At which biaxial strain in the (001) plane does the band gap of Al3GaO6 (Pm) reach 4.98 eV, within 0.02 eV? Calculations with HSE06@PBE in GPAW 26.7.0 are used to find out. Prior to the calculations, each structure was relaxed using PBEsol. Results can be obtained at 0, +0.8, +1.6 and +2.4 %, but not at intermediate settings.

At 0 %, the starting point, the result is 5.10 eV. A value too high at the extreme setting leaves settings on one side only. Of these, +0.8 % comes next. Its result is 4.97 eV. This is within the tolerance, and the search ends.